Finding the share of Al replaced by Ga that gives AlIn3As4 (R3m) a target volume per atom

At which share of Al replaced by Ga does the volume per atom of AlIn3As4 (R3m) reach 28.194 Å³, within 0.008 Å³? Calculations with PBE in VASP answer this. Calculations are available only at the following settings: 0, 33.3, 66.7 and 100 %.

We start at 33.3 % and obtain 28.104 Å³. The result falls short of the target. A second run at 100 %, needed to find the direction, yields 28.196 Å³.

This lies within the tolerance of the target, so the search ends after two runs. Interpolating between the runs puts the exact value of 28.194 Å³ at about 98.5 %.